### Searching among crystals of space group R3m that contain platinum for a wanted mean nearest-neighbour distance

We search 11 crystals of space group R3m that contain platinum for a mean nearest-neighbour distance of 2.529 Å, within 0.010 Å, running PET-OMat-S in UPET for one candidate at a time.

The table below gives the known mean atomic mass of every candidate.

| candidate | mean atomic mass (u) |
|---|---|
| GdYPt2Pb2 | 175.1 |
| Ti2Pt2SiGe | 97.8 |
| ScIn3Pt2 | 129.9 |
| CoPtRu2Si8 | 56.7 |
| FeNiPdPt | 104.0 |
| GdYPt2Sb2 | 146.6 |
| Co3Ni3Pt | 78.3 |
| Fe2Pt2SnSb | 123.7 |
| Fe3Ni3Pt | 77.0 |
| Mn2Pt2SnSb | 123.4 |
| Co2Ni2Pt | 86.1 |

Earlier results for crystals of space group R3m that contain platinum point to a trend. A higher mean atomic mass mostly comes with a larger mean nearest-neighbour distance, so we pick candidates accordingly. The calculation for Fe2Pt2SnSb, our first candidate, gives a mean nearest-neighbour distance of 2.658 Å. That result is too high, so a crystal with a lower mean atomic mass comes next: Ti2Pt2SiGe, whose mean atomic mass is 97.8 u. It gives 2.550 Å. Following a straight line through the last two points, we look for a mean atomic mass near 92.8 u. That leads to Co2Ni2Pt (86.1 u), with a result of 2.492 Å. The search comes up empty this time. Every result so far, together with the rule we followed, points to a mean atomic mass between 86.1 u and 97.8 u for the wanted crystal. Yet no untried candidate has a value in that window. Ti2Pt2SiGe came closest, with 2.550 Å.